The question was which of 12 crystals of four elements had an effective electron mass of 0.93 mₑ, within 0.03 mₑ. We calculated the effective electron mass one candidate at a time, with LAK in VASP. The crystal structures had been relaxed with r2SCAN before these calculations.

We started from earlier results. The table gives the minimum direct gap for each candidate.

| candidate | minimum direct gap (eV) |
|---|---|
| YNbNi2Sn2 (R3m) | 1.024 |
| CaLi2Ta2O7 (I4/mmm) | 3.423 |
| Al2InBP4 (Cm) | 1.031 |
| Ba3HfTi2O9 (Pmm2) | 3.108 |
| LaYSc2O6 (P-3m1) | 3.769 |
| HfSnPb2O6 (C2/m) | 3.125 |
| AlGa3InSb5 (R3m) | 0.449 |
| HfSiSn2O8 (R3m) | 3.478 |
| YSc4InN6 (Cm) | 1.184 |
| Al2B3P2N3 (Cm) | 2.176 |
| ScGe4Bi3Te10 (Pm) | 0.435 |
| Al3In2B3N8 (Pm) | 2.688 |

Among crystals of four elements, a larger minimum direct gap had mostly gone with a larger effective electron mass in earlier results. We used this to choose.

First came HfSiSn2O8. Its effective electron mass was 0.66 mₑ. The result was below the target. We chose LaYSc2O6, whose minimum direct gap was larger at 3.769 eV. It gave 0.95 mₑ. The crystal matched the target. We stopped here.